We seek the biaxial strain in the (0001) plane at which the band gap of Si3SnC4 (P3m1) comes to 1.25 eV, within 0.01 eV. Each run is a calculation with PBE in ABINIT. The settings open to calculation are 0, +1, +2 and +3 %.

Starting at 0 %, we obtain 1.12 eV. The opening run sat at one end of the range of settings. Its value is too low. This leaves only the settings on one side. The search continues with +2 %, which yields 1.25 eV. With this result the target is met within the tolerance. In total the search took two runs.